Among 10 crystals that contain sulfur, we seek one whose minimum direct gap is 4.373 eV, to within 0.100 eV. Each candidate is calculated in turn with PBEsol, using VASP 6.6.1. Earlier work has established the formation energy of all candidates. The values are as follows.

| candidate | structure | formation energy (eV/atom) |
|---|---|---|
| MgSn2SeS2 | I4/mmm | -0.7140 |
| TiSn3S8 | R-3m | -0.6039 |
| Mg3CdSe3S | R3m | -1.0868 |
| Cd2SeSO6 | Pm | -1.1258 |
| GaCuSeS | P-4 | -0.5309 |
| ZrPbS2F2 | P4mm | -2.0261 |
| Cu2B2SeS3 | C2 | -0.3442 |
| SrSO3 | P2_1/m | -2.3078 |
| CdS | wurtzite | -0.6211 |
| BaWS4 | I4_1/a | -1.0121 |

For crystals that contain sulfur, earlier results indicate that the minimum direct gap is mostly smaller where the formation energy is higher. The choice of candidate is guided accordingly.

The first candidate is GaCuSeS. Its minimum direct gap comes out as 0.516 eV. Too low a value calls for a lower formation energy. The next candidate is SrSO3, at -2.3078 eV/atom, and it yields 4.354 eV. This meets the requirement, and the search is complete after two runs.